### Finding the shear strain between [100] and [010] at which Al6Sb3As2P (Cm) reaches a target minimum direct gap

The shear strain between [100] and [010] is sought at which the minimum direct gap of Al6Sb3As2P (Cm) reaches 0.317 eV, within 0.007 eV. This is answered by calculations with PBEsol in VASP. No settings other than 0, +0.75, +1.5 and +2.25 % can be used for the runs.

The first run is made at 0 %. It gives 0.400 eV. Too high a value was returned by the first run. That run had been made at an extreme setting. For this reason the remaining candidates all lie on one side, and +1.5 % is taken next. The result is 0.336 eV. A straight line through the last two results points to about +1.95 %. The closest available setting, +2.25 %, gives 0.301 eV. Between +1.5 % and +2.25 %, no further settings are available. The target of 0.317 eV falls between their results, but neither is within the tolerance. The closer value, 0.301 eV, is given by +2.25 %. By a straight line between the two results, the target would be reached at about +1.91 %.

The runs are collected in the table below. They are given in the order in which they were carried out.

```
strain (%),minimum direct gap (eV)
0,0.400
1.5,0.336
2.25,0.301
```